A crystal with a chosen effective hole mass among crystals that contain nitrogen

Which of 10 crystals that contain nitrogen has an effective hole mass of 1.64 mₑ, within 0.04 mₑ? The effective hole mass was calculated with r2SCAN in VASP, one candidate at a time.

Below, each candidate is listed with its minimum direct gap as found in earlier calculations.

| candidate | structure | minimum direct gap (eV) |
|---|---|---|
| YScGaN3 | P3m1 | 2.2 |
| ScAl3In2N6 | P3m1 | 1.1 |
| LaHfNO2 | Pmma | 1.7 |
| Sc3Ga5N8 | P3m1 | 2.4 |
| ZnSiN2 | R3m | 1.1 |
| LuSc3N4 | P-43m | 2.7 |
| NaCNO | R3m | 5.2 |
| MnSiN2 | Pna2_1 | 2.7 |
| Al2GaInN4 | P-6m2 | 2.1 |
| Y2ScGaN4 | R-3m | 1.8 |

Within crystals that contain nitrogen, the minimum direct gap and the effective hole mass have mostly risen together in earlier results: a larger minimum direct gap, a larger effective hole mass. That helps decide where to look.

The search begins with YScGaN3, which gives 0.68 mₑ. Below the target, so the search turns to a larger minimum direct gap. For LuSc3N4, with a minimum direct gap of 2.7 eV, the result is 1.66 mₑ. This crystal is the one we were looking for, so the search stops here.